Screening crystals of space group R3 by band gap

This part records a search among 12 crystals of space group R3 for a band gap of 2.635 eV, within 0.200 eV. Each candidate was calculated on its own with HSE06 in the unnamed plane-wave code. The geometries were relaxed with PBE in a separate step before I ran these calculations. For all candidates the mean atomic mass was known beforehand, as listed here.

```
candidate    mean atomic mass (u)
ScGa3O6                     35.01
Na2Nb2Se3O3                 51.67
Nb2Ag2Se3O3                 68.65
NaLiNb2O6                   31.17
Hf2AlCuO6                   54.35
MgZnSn2O6                   42.31
KLiNb2O6                    32.78
ScAlGa2O6                   30.74
VAlNi2O6                    29.13
TiIn3O6                     48.83
Sc5Ga3O12                   31.30
TiMn2MoO6                   34.97
```

For crystals of space group R3, the earlier data suggest a pattern: the mean atomic mass and the band gap mostly move in opposite directions. So when I needed a smaller band gap, I looked at candidates with a higher mean atomic mass.

First I calculated Sc5Ga3O12 and got 5.643 eV. To bring the value down, I turned to a crystal with a higher mean atomic mass. That was TiIn3O6, at 48.83 u, which gave 0.000 eV. A straight line through the last two results puts the target at a mean atomic mass of about 40.64 u. Of the candidates left, MgZnSn2O6 comes nearest with 42.31 u, and it gave 3.541 eV. The search ended with no crystal found. From the rule I followed and the values collected so far, I expected the mean atomic mass of the wanted crystal to fall between 42.31 u and 48.83 u. No candidate left untried has a mean atomic mass in that interval. Of the crystals I did compute, MgZnSn2O6 came closest, with 3.541 eV.